Biaxial strain in the (0001) plane as a control parameter for the mean nearest-neighbour distance of MgZn3Te2Se2 (P3m1)

We want to find the biaxial strain in the (0001) plane at which MgZn3Te2Se2 (P3m1) has a mean nearest-neighbour distance of 2.5764 Å, to within 0.0008 Å. The calculations are done with PET-OMat-S in UPET. Keep in mind that calculations are possible at 0, +0.8, +1.6 and +2.4 % and at no other settings.

We begin with 0 %, which yields 2.5704 Å. Known from physics: stretching a crystal usually moves its atoms apart. With the current value too low, the search moves to +1.6 % and obtains 2.5820 Å. A straight line through the last two runs reaches the target at about +0.83 %. The nearest available setting is +0.8 %, which gives 2.5763 Å. Since this value is within the tolerance, we stop here, after three runs.